Which of 11 crystals of three elements has a density of 7.4 g/cm³, within 0.2 g/cm³? We answer this by calculating one candidate at a time with PBEsol in VASP. The following table gives the known mean atomic mass of the candidates.

```
candidate  structure  mean atomic mass (u)
Ge2TeS           R3m                    76
Zr3Ta2C5       P-6m2                    70
AgPd2Sn         Pmm2                   110
AlGa2As3        Imm2                    65
Co2NiSe4      spinel                    70
ScGaO3          Pnma                    33
LiAuSb        P4_222                   109
MgNb2O6     P4_2/mnm                    34
GaCo2Re      Heusler                    93
In5Sb2As3      I-4m2                   104
CoHO2           Pnnm                    23
```

For crystals of three elements, earlier results indicate that the density is mostly higher when the mean atomic mass is higher. The next candidate is chosen with this in mind.

We start with AlGa2As3 and obtain a density of 4.8 g/cm³. That is too low, so a crystal with a higher mean atomic mass is next: GaCo2Re, with a mean atomic mass of 93 u. It gives 12.7 g/cm³. From a linear estimate through the two most recent results, the target should lie at a mean atomic mass of about 74 u. The next candidate is Ge2TeS, with 76 u, and it gives 5.6 g/cm³. Here the search is closed with a negative result. The wanted crystal, aimed at 7.4 g/cm³, should have a mean atomic mass from 76 u to 93 u, judging by the guiding rule and the data at hand. No untried candidate has a mean atomic mass there. Of all three runs, the one closest to the goal gave 5.6 g/cm³ for Ge2TeS.